My aim is a crystal among 9 crystals that contain ruthenium with a formation energy of −0.486 eV/atom, give or take 0.020 eV/atom. I run LDA calculations in VASP for one candidate after another.

Earlier calculations already provide the mean nearest-neighbour distance of each candidate. I list these values here.

```
candidate          mean nearest-neighbour distance (Å)
TiNbRu2 (Heusler)                                2.663
RuSi (P2_13)                                     2.371
CoNiRuSi6 (P3m1)                                 2.304
CoNiRuSi6 (Imm2)                                 2.308
RuSi (NiAs type)                                 2.405
Ti5AlRuC3 (R3m)                                  2.205
NbPtIrRu (P4mm)                                  2.654
Al8Cu3Ru (C222)                                  2.500
TaInRu2 (Heusler)                                2.712
```

To choose the next candidate, I relied on earlier results for crystals that contain ruthenium: in these, a larger mean nearest-neighbour distance mostly comes with a higher formation energy.

First I calculated TaInRu2, and the formation energy is −0.321 eV/atom. Since the result is too high, I moved to Al8Cu3Ru, whose mean nearest-neighbour distance is smaller at 2.500 Å. The result is −0.252 eV/atom. The result for Al8Cu3Ru moved away from the target, against the rule of thumb, so the mean nearest-neighbour distance is not all that counts. I continue the search. Since the result is too high, I moved to CoNiRuSi6 (P3m1), whose mean nearest-neighbour distance is smaller at 2.304 Å. The result is −0.483 eV/atom. This crystal is the one that matches the target of −0.486 eV/atom, so the search is complete.